### Search for a target longitudinal speed of sound among crystals that contain strontium

Which of 11 crystals that contain strontium has a longitudinal speed of sound of 5.19 km/s, within 0.10 km/s? To answer this, the longitudinal speed of sound is computed for each candidate in turn, with PBEsol in Quantum ESPRESSO. The mean nearest-neighbour distance of each candidate, known from earlier calculations, is listed in the following table.

| candidate | mean nearest-neighbour distance (Å) |
|---|---|
| SrCaF4 (P4/mmm) | 2.3960 |
| BaSrBrN (P2/m) | 2.8401 |
| SrTaO3 (cubic perovskite) | 2.1761 |
| SrCaCu4Si4 (Cmmm) | 2.5300 |
| BaSrNiMoO6 (F-43m) | 2.1056 |
| SrHfSe3 (cubic perovskite) | 2.7913 |
| SrIr2 (cubic Laves) | 2.8565 |
| SrCaTi2O6 (Fm-3m) | 2.0945 |
| SrHfAl2O6 (P4/mmm) | 1.9749 |
| SrCa2Sb2 (P-3m1) | 3.1579 |
| BaSrAl8 (Cmmm) | 2.8025 |

Earlier results for crystals that contain strontium show that a larger mean nearest-neighbour distance mostly goes with a lower longitudinal speed of sound. This tendency guided the choice of candidates. The search begins with SrCaTi2O6, which gives 8.63 km/s. The value exceeds the target. The next candidate therefore has a larger mean nearest-neighbour distance: SrIr2, at 2.8565 Å, which gives 4.17 km/s. A linear estimate from the last two results places the target near a mean nearest-neighbour distance of 2.6822 Å. The closest remaining candidate is SrHfSe3 (2.7913 Å), which gives 4.25 km/s. The value falls short of the target. The next candidate therefore has a smaller mean nearest-neighbour distance: SrCaCu4Si4, at 2.5300 Å, which gives 6.02 km/s. Within the set of candidates, the search produced no match. According to the results and the rule governing the search, a mean nearest-neighbour distance between 2.5300 Å and 2.7913 Å would be required. No untried candidate has a value in this interval. The result closest to it was 6.02 km/s, for SrCaCu4Si4.